The task is to find the biaxial strain in the (100) plane giving Fe3Ni3Si2 (Pmmm) a strain normal to the plane of 1.31 %, to within 0.30 %. Runs are done with PBE in GPAW 26.7.0. Only the settings -2, -1, +1 and +2 % are available for runs.

We start at −2 % and obtain 2.73 %. So far the result is too high, and a crystal that is stretched in a plane usually gets thinner across it. The search therefore moves to +1 %, giving −1.51 %. The last two runs, joined by a straight line, point to about −1.0 %. The nearest setting available is −1 %, which gives 1.40 %. This is close enough to the target, and the search ends after three runs.